To find which of 14 films with (100) faces reached an ionisation energy of 4.63 eV, within 0.20 eV, candidates were calculated singly with r2SCAN in VASP 6.6.1.

Previous calculations supplied the starting point, namely the band gap of each candidate, listed here.

```
candidate      crystal structure              film  band gap (eV)
SiGeO4(100)                 Cmmm            12.3 Å          3.613
NaZnSb(100)               P4/nmm            11.0 Å          0.210
Cd3SeS2(100)                Imm2             6.3 Å          2.063
Sc2GaN3(100)              Cmc2_1            16.1 Å          1.369
SnPbTeS(100)                Pmmn             4.4 Å          1.021
CsAuO(100)                  Cmcm             8.7 Å          1.433
BaZrS3(100)                 Pnma             3.5 Å          1.013
Ga3As2P(100)               I-4m2            10.0 Å          1.079
KAgSb2S4(100)                 C2            17.1 Å          1.508
SiGe4(100)                  C2/m  17.2 Å, H-capped          0.992
Ca3H2I4(100)              I4/mmm            17.9 Å          3.133
HfSiO4(100)              P-42_1m             4.5 Å          5.623
ZnSiN2(100)               Pna2_1            10.5 Å          2.424
YSc4N5(100)                 C2/m            18.6 Å          0.563
```

Among films with (100) faces, a larger band gap had mostly gone together with a higher ionisation energy in earlier results. The search made use of this.

1. BaZrS3(100) was calculated first. Its ionisation energy came to 5.01 eV.
2. Since the value was above the target, YSc4N5(100) was tried next, with a smaller band gap of 0.563 eV. The result was 3.88 eV.
3. According to a linear estimate, the target corresponded to a band gap of about 0.862 eV. The best match left was SiGe4(100), at 0.992 eV, giving 4.55 eV.

This crystal met the target, and the search ended there.